We want to find the pressure at which Ru (hcp) has a Fermi velocity of 7.31 ×10⁵ m/s, to within 0.01 ×10⁵ m/s. The calculations use SCAN in VASP. Keep in mind that the runs are limited to 0, 1.5, 3 and 4.5 GPa.

Starting at 0 GPa, we obtain 7.22 ×10⁵ m/s. We started at the edge of the range and landed too low. From here the search can only go one way, so we try 1.5 GPa. This gives 7.26 ×10⁵ m/s. From a linear estimate, the target should lie near 3.4 GPa. The closest setting available is 3 GPa, giving 7.30 ×10⁵ m/s. This lands close enough to 7.31 ×10⁵ m/s, and we stop.